The question is at which strain along [001] under uniaxial stress the density of SiGeSn2 (Pm) reaches 5.21 g/cm³, within 0.01 g/cm³. Calculations with LDA in VASP 6.6.1 are used to answer it. The accessible settings are limited to -3, -2, -1 and 0 %, and the answer is therefore confined to these values.

Starting at −3 %, the calculation yielded 5.24 g/cm³. Since the value so far is too high and stretching a crystal usually lowers its density, the search continued with −1 %. This run gave 5.18 g/cm³. According to a linear estimate based on the last two runs, the target lies at about −2.0 %. The nearest possible setting is −2 %, and it gave 5.21 g/cm³. This result falls within the accepted tolerance around the target of 5.21 g/cm³. No further setting was tested.